This section looks for a crystal among 9 crystals that contain aluminium whose effective electron mass is 0.385 mₑ, within 0.003 mₑ. Candidates are calculated one after another with r2SCAN in the unnamed code.

Earlier calculations give the band gap for every candidate, as listed here.

| candidate | band gap (eV) |
|---|---|
| Al6PN5 (P31m) | 3.856 |
| AlGa5As2P4 (P3m1) | 0.722 |
| Al2Au2SeS3 (C2) | 2.240 |
| Al3InO6 (R3) | 4.488 |
| ScAl2GaN4 (Pm) | 3.724 |
| ZnAlNO (Pca2_1) | 2.744 |
| LuAlO3 (P6_3/mmc) | 4.197 |
| LiAl3As2Se2 (P-4m2) | 2.263 |
| Ba2Al3GaO8 (P3) | 4.338 |

Earlier results for crystals that contain aluminium show that those with a larger band gap mostly have a larger effective electron mass. This guides the choice of candidates.

The first candidate is ScAl2GaN4, and its effective electron mass comes out as 0.325 mₑ.

That is too low, so a crystal with a larger band gap comes next: Al3InO6, with 4.488 eV. It gives 0.387 mₑ.

This crystal is the one that was looked for, found after two runs.